**Controlling the mean nearest-neighbour distance of SiGeN2O (P2_1) with the thickness of a film with (100) faces: a worked exercise**

The task is to find the thickness of a film with (100) faces that brings the mean nearest-neighbour distance of SiGeN2O (P2_1) to 1.6812 Å, within 0.0020 Å. Each run is a calculation with PBEsol in the unnamed code. Only the settings 4.8, 9.6, 14.4 and 19.2 Å are available for the calculations.

Step 1: run at 14.4 Å. The value is 1.6876 Å. That is too high. A single point does not show the trend. A run at 4.8 Å gives 1.6567 Å. The target lies between the results at 4.8 Å and 14.4 Å. So we try 9.6 Å, which lies between them. It gives 1.6824 Å. The value matches the target within the tolerance. The search is complete after three runs.